Finding a target maximum zone-centre phonon frequency without LO shift among crystals of space group I-42d

Question: which of 9 crystals of space group I-42d has a maximum zone-centre phonon frequency without LO shift of 328 cm⁻¹, within 20 cm⁻¹? Method: SevenNet-0 in SevenNet, one candidate per run. The table lists the bulk modulus of each candidate, taken from earlier calculations.

```
candidate  bulk modulus (GPa)
MnCdSe2                  52.6
B2PN                    169.7
MnCdS2                   53.5
Al2GeSe                  48.2
Si2PbN4                 151.4
MgGeN2                  147.8
LiGaS2                   38.7
ZnBeS2                   76.0
BeGeN2                  196.8
```

Earlier data on crystals of space group I-42d link the bulk modulus to the maximum zone-centre phonon frequency without LO shift. A higher bulk modulus there mostly means a higher maximum zone-centre phonon frequency without LO shift. This directs the search.

First candidate: Si2PbN4, with a maximum zone-centre phonon frequency without LO shift of 808 cm⁻¹.

Too high. LiGaS2 is chosen next for its lower bulk modulus of 38.7 GPa. The result is 325 cm⁻¹.

The crystal meets the target. No further candidates are needed.